For Co2PdPt (P4mm), we look for the biaxial strain in the (110) plane that gives a density of 13.25 g/cm³, to within 0.02 g/cm³. Each run is a PBE calculation in the unnamed code. We can carry out runs at -3.6, -2.4, -1.2 and 0 % and at no other settings.

Starting at 0 %, we find 12.97 g/cm³. So far the value is too low. Physics gives a clear hint here: stretching a crystal usually lowers its density. Following that hint, we move to -2.4 % and obtain 13.26 g/cm³.

That is close enough to the target of 13.25 g/cm³, so we stop. An exact value of 13.25 g/cm³ would lie, by interpolation, at about -2.32 %.